## A target maximum zone-centre phonon frequency without LO shift among crystals that contain indium

Calculations with PET-OMat-S in UPET are made, candidate by candidate, to find which of 13 crystals that contain indium reaches a maximum zone-centre phonon frequency without LO shift of 200.75 cm⁻¹ within 30.00 cm⁻¹. The mean nearest-neighbour distance of each candidate is known from earlier calculations and is listed below.

```
candidate          mean nearest-neighbour distance (Å)
Al2GaIn2N5 (R3m)                                1.9665
In2SbP (P-4m2)                                  2.6845
InBPN (R3m)                                     1.8201
ScInPt2 (Heusler)                               2.8584
Sc3Al2InN6 (P31m)                               1.9930
InGeSnSb3Te8 (Pm)                               2.9697
InPS3 (Immm)                                    2.2792
InAu2Sb (P2_1/m)                                2.8460
In2Ni (P4/mmm)                                  2.7007
GaIn4Bi2P3 (Imm2)                               2.6593
Al5In3P8 (Cm)                                   2.4118
GaIn4P5 (Imm2)                                  2.5012
In3AsPN (P3m1)                                  2.4007
```

The choice is guided by earlier results for crystals that contain indium, in which a larger mean nearest-neighbour distance mostly came with a lower maximum zone-centre phonon frequency without LO shift.

1. The maximum zone-centre phonon frequency without LO shift of InGeSnSb3Te8, taken first, comes out as 149.75 cm⁻¹.
2. A smaller mean nearest-neighbour distance is sought because the last value is too low. The candidate ScInPt2 (2.8584 Å) is taken and gives 203.94 cm⁻¹.

This is the crystal that was looked for. The search is concluded after two runs.